### Search for a specified formation energy in crystals that contain magnesium

This section identifies which of 16 crystals that contain magnesium reaches a formation energy of -0.627 eV/atom to within 0.100 eV/atom. Each candidate is calculated in turn with MACE-MPA-0 in MACE.

Values of volume per atom for all candidates, known from earlier calculations, are collected in the table below.

| candidate | structure | volume per atom (Å³) |
|---|---|---|
| MgAuPb8 | C222 | 30.739 |
| Mg2FeH6 | Fm-3m | 7.203 |
| Mg2ZnCdO4 | P-4m2 | 13.292 |
| Mg4CdPdAs4 | Pm | 21.067 |
| BaMgC2O6 | R-3c | 12.831 |
| Ca2MgGe2Pb | I-4 | 28.394 |
| MgCoAgSb | Pmn2_1 | 17.530 |
| MgZn2 | C2/m | 16.845 |
| MgCd7O8 | Pm | 16.364 |
| Sr2MgTeO6 | Fm-3m | 12.885 |
| Mg2Cu | P6_222 | 18.269 |
| MgSnB2O6 | R-3 | 9.906 |
| Mg2SiSnAs4 | C2 | 26.114 |
| Mg4InSb | R-3m | 26.388 |
| MgZn4CdO6 | R3 | 13.027 |
| MgMnTeSe | Cm | 23.234 |

For crystals that contain magnesium, earlier results indicate that the formation energy is mostly higher where the volume per atom is larger. This trend guides the search.

For Sr2MgTeO6, the first candidate, the formation energy comes out as -2.472 eV/atom. This is below the target, so a crystal with a larger volume per atom is next: Mg2SiSnAs4, with 26.114 Å³. It gives -0.304 eV/atom. The linear estimate from the last two results places the target near a volume per atom of 24.143 Å³. The closest remaining candidate is MgMnTeSe, at 23.234 Å³, which yields -0.621 eV/atom. With a result matching -0.627 eV/atom, this crystal is the one sought, identified after three runs.